We look for a crystal with a density of 14.33 g/cm³, within 0.40 g/cm³. There are 13 crystals of space group P3m1 that contain oxygen to choose from. Each candidate is calculated on its own, with PBE in VASP 6.6.1. The mean atomic mass of each candidate is already known. It is listed below.

| candidate | mean atomic mass (u) |
|---|---|
| Zn3O | 53.0 |
| Ga2Cd3O | 82.1 |
| Be2CdO3 | 29.7 |
| W2O | 127.9 |
| La2O | 97.9 |
| Cd3SO2 | 66.9 |
| Al6O | 25.4 |
| Be2SeO2 | 25.8 |
| NaTa3O3 | 87.7 |
| MgBe2SO2 | 17.7 |
| Be3Te2O | 49.7 |
| Zn2CdO3 | 48.5 |
| CdSnO2 | 65.8 |

This rule holds for crystals of space group P3m1 that contain oxygen in earlier results: if the mean atomic mass is higher, the density is mostly higher too. It guides the search.

1. The first candidate is Al6O. The calculation gives 2.83 g/cm³.
2. Too low. We move to a higher mean atomic mass and choose W2O, whose mean atomic mass is 127.9 u. The result is 14.27 g/cm³.

This matches the target of 14.33 g/cm³. The search ends here.